Using PBEsol in SIESTA 5.4.2, the effective electron mass was calculated for one candidate at a time, to find which of 12 crystals that contain magnesium reaches 0.116 mₑ, within 0.010 mₑ. The band gap of each candidate is known from earlier calculations and listed below.

| candidate | band gap (eV) |
|---|---|
| LiMg2AlSe4 (I-42m) | 2.8 |
| MgGeAs2 (Pna2_1) | 0.6 |
| MgZnGeO4 (Imma) | 1.8 |
| Mg3Zn3Se2S4 (P3m1) | 1.8 |
| Mg3SeS2 (P-6m2) | 1.9 |
| Mg2ZnCd2Te5 (R3m) | 1.2 |
| Mg5Te4Se (I-4) | 2.3 |
| MgSiN2 (I-42d) | 3.3 |
| Li4Mg4BiAs3 (P-43m) | 0.7 |
| MgZn2HgSe2S2 (Ima2) | 1.1 |
| Mg2CdWO6 (Imm2) | 1.8 |
| MgZn2CdO4 (Pm) | 0.8 |

For crystals that contain magnesium, previous calculations suggest a simple rule: where the band gap is larger, the effective electron mass is mostly larger. The next candidate is picked accordingly.

Starting with MgZnGeO4, the calculated effective electron mass is 0.261 mₑ.

That is too high, so a crystal with a smaller band gap comes next: MgZn2HgSe2S2, with a band gap of 1.1 eV. It gives 0.112 mₑ.

This crystal is the one we were looking for, so the search stops here.